Sought: the biaxial strain in the (001) plane that gives PbClF (P4/nmm) a minimum optical phonon frequency of 16.7 cm⁻¹ ± 1.0 cm⁻¹. Method: PBE. Program: VASP 6.6.1. Calculations are available only at -3, -1.5, 0, +1.5 and +3 %.

The search begins at -3 % with a result of 42.5 cm⁻¹. Run 1 was placed at a boundary setting and returned a value above the target. All remaining candidates lie on one side of it. The next run, at -1.5 %, returned 39.8 cm⁻¹. The target has not yet been reached in this direction. At +1.5 %, further on, the value is 33.5 cm⁻¹. The last step went in the right direction but not far enough. The next run, at +3 %, gives 16.8 cm⁻¹. This satisfies the tolerance for the target value 16.7 cm⁻¹, and the search ends after four runs.